At which strain along [100] under uniaxial stress does the volume per atom of Si5GeN8 (Pm) come to 10.752 Å³, within 0.007 Å³? We find out with PET-MAD-S 1.6 in UPET. We can run the calculation only at -1.5, -0.75, 0, +0.75 and +1.5 %.

We start at +1.5 %. The result is 10.769 Å³.

Our current result is too high. Because stretching a crystal usually gives it more volume, we choose 0 % next. That run gives 10.695 Å³.

The target lies between the results at 0 % and +1.5 %. So we try +0.75 %, between the two. It gives 10.733 Å³.

The search ends without a match. Results for +0.75 % and +1.5 % bracket the target of 10.752 Å³, but both miss the tolerance. We report +1.5 % as the closest, at 10.769 Å³. Linear interpolation puts the target near +1.15 %.

Read the table from top to bottom to follow the runs as they happened.

| strain (%) | volume per atom (Å³) |
|---|---|
| 1.5 | 10.769 |
| 0 | 10.695 |
| 0.75 | 10.733 |